# Matching a required minimum direct gap among crystals that contain cadmium

Which of 14 crystals that contain cadmium reaches a minimum direct gap of 0.61 eV, within 0.10 eV? Candidates are calculated one after another with r2SCAN in VASP 6.6.1. Geometries come from an earlier relaxation with PBEsol. The candidates, with their known mean atomic mass:

| candidate | structure | mean atomic mass (u) |
|---|---|---|
| Cd5PbSe3S3 | Cm | 91.9 |
| Cd2HgSe2S | Imm2 | 102.6 |
| Cd2TeSe | P3m1 | 107.8 |
| MgCdSeS | Pmm2 | 61.9 |
| MgCdS2 | R3m | 50.2 |
| Cd2SeSO6 | Pm | 43.2 |
| Cd6Te3Se2S | Pm | 103.9 |
| CdTiO3 | Pnma | 41.7 |
| ZnCdSnO4 | Imma | 51.5 |
| MgCdSe2 | R3m | 73.7 |
| MgZnCd2Se4 | P3m1 | 78.8 |
| ScInCd3O6 | R3m | 53.9 |
| BaCdWMoO8 | I-4 | 54.8 |
| CdSnO3 | C2/m | 55.8 |

In earlier results for crystals that contain cadmium, the mean atomic mass and the minimum direct gap mostly move in opposite directions. A candidate with a higher mean atomic mass is therefore expected to have a smaller minimum direct gap. The first candidate is BaCdWMoO8, with a minimum direct gap of 3.19 eV. To bring the value down, Cd2TeSe (mean atomic mass 107.8 u, so higher) is tried: 0.71 eV. The target is met within the tolerance, and this crystal ends the search.